To find which of 12 crystals of space group Pm has a maximum zone-centre phonon frequency without LO shift of 216.5 cm⁻¹ within 40.0 cm⁻¹, I calculated the candidates one by one with PET-OMat-S in UPET 0.3.1.

Each candidate's mean atomic mass is known in advance, as shown in the table below.

| candidate | mean atomic mass (u) |
|---|---|
| Al6Ni4CuPt | 55 |
| NbBiTe5 | 134 |
| CoPd2PtSi4 | 72 |
| Zr3TiAl3Si | 54 |
| CoPtSi2 | 78 |
| PtIr3Ge4 | 133 |
| Ga2Cd3Pt3 | 133 |
| CoPd3Pt2Si3 | 95 |
| Ca2ZnGe3H2 | 46 |
| Hf3IrSi4 | 105 |
| Na2SbH2Cl | 34 |
| Ti2PtIrSi4 | 74 |

In earlier results for crystals of space group Pm, the ones whose mean atomic mass is higher mostly have a maximum zone-centre phonon frequency without LO shift that is lower. This trend, which I apply only within crystals of space group Pm, guided the choice.

1. Starting with CoPtSi2, I obtain 425.0 cm⁻¹.
2. To bring the result down, I turned to Hf3IrSi4, which has a higher mean atomic mass of 105 u. Its result is 412.2 cm⁻¹.
3. Since the result exceeds the target, the next candidate has a higher mean atomic mass. I took PtIr3Ge4 (133 u) and obtained 256.1 cm⁻¹.

That is within the tolerance of the target, and I stopped the search at this crystal.